**Selecting from crystals that contain titanium by elastic constant C12**

Which of 10 crystals that contain titanium has an elastic constant C12 of 90 GPa within 3 GPa? Elastic constant C12 is calculated one candidate at a time with rev-vdW-DF2 in VASP.

The volume per atom of the candidates, from earlier calculations:

| candidate | structure | volume per atom (Å³) |
|---|---|---|
| TiSe2 | CdI2 type | 21.405 |
| TiZn3 | Cu3Au type | 14.785 |
| TiWSe2S2 | P3m1 | 19.623 |
| TiTe2 | P6_3/mmc | 27.432 |
| TiS2 | P6_3mc | 19.204 |
| PbTiO3 | P4mm | 12.785 |
| TiSeS | P3m1 | 20.176 |
| TiTe2 | CdI2 type | 26.486 |
| Zr2TiVS8 | P-3m1 | 20.148 |
| TiS2 | CdI2 type | 18.678 |

In earlier results for crystals that contain titanium, volumes per atom and elastic constants C12 mostly move in opposite directions: a larger volume per atom usually means a lower elastic constant C12. This guides the choice. TiTe2 (P6_3/mmc) first. Its elastic constant C12 comes out as 27 GPa. Since the target is undershot, the next candidate is TiS2 (CdI2 type), whose volume per atom is smaller at 18.678 Å³, and it returns 29 GPa. Since the result falls short, the next pick has a smaller volume per atom: PbTiO3 at 12.785 Å³, yielding 102 GPa. A straight line through the last two results gives a volume per atom of about 13.754 Å³. The nearest candidate left, TiZn3 with 14.785 Å³, gives 91 GPa. This crystal is the one looked for, and the search ends here.